Suppose we want the minimum direct gap of Ge4SnTe4Se (Cm) to be 0.50 eV, within 0.01 eV. At which biaxial strain in the (010) plane does this happen? We find out through calculations with PBE, run in CP2K 2026.2. Before these calculations, the crystal structures had already been relaxed with a different method, r2SCAN. Only -2, -1, 0, +1 and +2 % are available as settings for the runs, and any answer must be chosen from among them.

We begin with a first run at +1 %, which gives 0.56 eV. This is too high, but from a single run we cannot yet tell which way to go, so we make a second run at 0 %. It gives 0.53 eV. A linear estimate from the last two runs points to roughly -1.0 %. The nearest setting we can use is -1 %, which gives 0.51 eV. This is close enough to 0.50 eV to count as a match, so no further runs are needed. In total we made three runs.